Here we want to know what biaxial strain in the (001) plane brings the volume per atom of YScGaAu (P-43m) to 20.516 Å³, within a tolerance of 0.009 Å³. Each step is a calculation with PBEsol using VASP. Keep in mind that runs can only be done at the following settings: -1.6, -0.8, 0, +0.8 and +1.6 %.

Our first try is at 0 %, and it gives 20.492 Å³.

So far the value is too low. Since stretching a crystal usually gives it more volume, the next setting should lie on the side this points to, so we try +0.8 %. It gives 20.535 Å³.

Here no available setting hits the target. Between 0 % and +0.8 %, two neighbours, the results fall on either side of 20.516 Å³, and both miss the tolerance. The nearest result comes from +0.8 %: 20.535 Å³. A straight-line estimate puts the target at about +0.45 %.